# Reaching a set lattice parameter a in ScAlBi2O6 (P4/mmm) by adjusting the pressure

At which pressure does the lattice parameter a of ScAlBi2O6 (P4/mmm) come to 3.91 Å, within 0.01 Å? Calculations with TPSS in VASP answer this. No values are stored for settings other than 0, 4, 8 and 16 GPa.

A first calculation at 0 GPa yields 3.94 Å. So far the result is too high, and pressure usually shortens the lattice parameters. This points to 8 GPa as the next setting. It gives 3.89 Å.

The last two runs, joined by a straight line, point to about 4.8 GPa. The nearest setting available is 4 GPa, and it gives 3.91 Å. With the target of 3.91 Å met within the tolerance, the search ends.